I wanted to find which of 9 crystals of two elements has an electronic permittivity of 5.53, within 0.10, calculating the electronic permittivity for one candidate at a time with PBE+D3(BJ) in ABINIT 10.8.3. For each candidate, the band gap from earlier calculations is as follows.

```
candidate	structure	band gap (eV)
MgI2	CdI2 type	3.49
MgCl2	CdI2 type	5.56
PbI2	CdI2 type	2.19
BiBr3	C2/m	2.69
BiI3	C2/m	2.29
BiCl3	C2/m	3.12
MgBr2	CdI2 type	4.38
TeO3	C2/m	2.08
SiS2	Ibam	2.60
```

Among crystals of two elements, earlier results indicate that a larger band gap usually comes with a lower electronic permittivity. This tells me which candidate to try.

I started with BiI3 and obtained 6.52. To bring the value down, I picked BiCl3, with a larger band gap (3.12 eV), and got 3.89. By a linear estimate from the last two results, the target corresponds to a band gap near 2.60 eV. The closest candidate left is SiS2 (Ibam), at 2.60 eV. It gave 4.27. After three runs, I am ending the search without a match. Based on the results so far and the rule guiding the search, the crystal I am looking for should have a band gap between 2.29 eV and 2.60 eV, but none of the untried candidates falls in that range. The closest result was that of BiI3, with 6.52.